The question here is at which biaxial strain in its plane the band gap of SiGe2P3 (single layer) reaches 2.177 eV, within 0.040 eV. We answer it with HSE06@PBE calculations in GPAW. Structural relaxation had been done separately, with PBE, prior to the calculations reported here. The calculations are restricted to the following settings: 0, +1.5, +3 and +4.5 %.

The first run, at 0 %, gives 2.415 eV. The starting setting was at one end of the range, and the value it produced is too high. This leaves only settings on one side to try. We therefore continue with +3 %, which yields 2.042 eV. Drawing a straight line through the two most recent points gives roughly +1.9 % for the target. The closest setting we can use is +1.5 %, and it yields 2.256 eV. No available setting meets the tolerance. The neighbouring settings +1.5 % and +3 % give results on either side of the target of 2.177 eV, but neither is close enough. The closer of the two is +1.5 %, at 2.256 eV. A straight line between the two results reaches the target at about +2.1 %.

The runs are gathered below in the order they were performed.

| strain (%) | band gap (eV) |
|---|---|
| 0 | 2.415 |
| 3 | 2.042 |
| 1.5 | 2.256 |